The task is to find the biaxial strain in the (0001) plane at which TaNb3Co8 (R3m) has a net spin moment per atom of 0.152 μB, within 0.006 μB. Calculations with PBE in VASP provide the answer. You can run the calculation only at -1, 0, +1 and +2 %.

You start at 0 % and obtain 0.119 μB. The value is below the target. A single run gives no direction, so you try -1 % next and get 0.085 μB. A straight line through the two latest points meets the target at roughly +1.0 %. At +1 %, the nearest setting, the result is 0.154 μB. With this result the search is complete.

For reference, the table below repeats each run from this section in the order in which it was performed.

| strain (%) | net moment per atom (μB) |
|---|---|
| 0 | 0.119 |
| -1 | 0.085 |
| 1 | 0.154 |